Screening crystals of four elements for a target transverse speed of sound

Which of 10 crystals of four elements has a transverse speed of sound of 3.5 km/s within 0.1 km/s? Transverse speed of sound is calculated one candidate at a time with PET-OMAD-S in UPET. Earlier calculations give the mean nearest-neighbour distance of each candidate:

| candidate | structure | mean nearest-neighbour distance (Å) |
|---|---|---|
| Hg5Te2Se2S | R3m | 2.666 |
| Hf4Mo2CN5 | P-3m1 | 2.185 |
| Cd2SiSnAs4 | Ama2 | 2.448 |
| Hf3WSi5Ge3 | P2 | 2.623 |
| HfTaWN3 | P3m1 | 2.178 |
| Li2NbVO6 | R3 | 1.841 |
| Zr3WSi5Ge3 | P2 | 2.640 |
| AlGa2In2N5 | C222 | 1.990 |
| ZnCd3Te3Se | R3m | 2.614 |
| KLiCdTe2 | I-4m2 | 3.019 |

Among crystals of four elements, those with a larger mean nearest-neighbour distance have mostly had a lower transverse speed of sound in earlier results, which guides the search.

1. Hf3WSi5Ge3 first. Its transverse speed of sound comes out as 3.2 km/s.
2. Since the target is undershot, the next candidate is Cd2SiSnAs4, whose mean nearest-neighbour distance is smaller at 2.448 Å, and it returns 2.1 km/s.
3. For Cd2SiSnAs4 the value went the wrong way, so mean nearest-neighbour distance is not the only factor. Continuing. Since the target is undershot, the next candidate is AlGa2In2N5, whose mean nearest-neighbour distance is smaller at 1.990 Å, and it returns 3.5 km/s.

Close enough to 3.5 km/s, so this is the crystal sought.